Adjustment of share of S replaced by Te to reach a set lattice parameter a for InS (single layer)

The aim was to find the share of S replaced by Te at which the lattice parameter a of InS (single layer) reached 4.20 Å, within 0.02 Å. This was determined by calculations with PBE+D3(BJ) in CP2K 2026.2. Only the settings 0, 25, 50, 75 and 100 % were open to calculation.

A first calculation at 0 % yielded 3.91 Å. The first run, at an extreme setting, had fallen short of the target. With only one direction open, 25 % came next. Its result was 4.00 Å. A straight line through the last two runs reached the target at about 81 %. The nearest available setting, 75 %, gave 4.21 Å. With 4.21 Å at 75 %, the target of 4.20 Å was met after three runs.